The elastic constant C12 of AlB2PN2 (P3m1) as a function of biaxial strain in the (0001) plane

We searched for the biaxial strain in the (0001) plane that brought the elastic constant C12 of AlB2PN2 (P3m1) to 127 GPa, to within 1 GPa, using PBEsol calculations in Quantum ESPRESSO. Only a fixed set of settings was available for the simulations: -3, -2, -1 and 0 %.

At 0 %, the starting point, the result was 142 GPa. An extreme setting opened the search and produced a value above the target. The next step therefore went the only way left, to -1 %, where the result was 135 GPa. A straight line through the last two runs reached the target at about -2.1 %. The nearest available setting was -2 %, which gave 127 GPa. The value was within the tolerance of the target, which ended the search after three runs.